**Finding the biaxial strain in the (001) plane that gives Sr2RuO4 (I4/mmm) a target density of states near the Fermi level**

Calculations with PBEsol, done in Quantum ESPRESSO, are used to find the biaxial strain in the (001) plane at which the density of states near the Fermi level of Sr2RuO4 (I4/mmm) comes to 0.37 states/eV per atom, within a tolerance of 0.01 states/eV per atom. For reference, the available settings are -4.5, -3, -1.5 and 0 %, and no others.

At 0 %, the first calculation yields 0.47 states/eV per atom. A value above the target at the outermost setting leaves settings on one side only. The next, -1.5 %, yields 0.42 states/eV per atom.

A straight line through the last two runs reaches the target at about -3.0 %. The nearest available setting is -3 %, which gives 0.37 states/eV per atom. That is close enough to the target of 0.37 states/eV per atom, and the search stops here.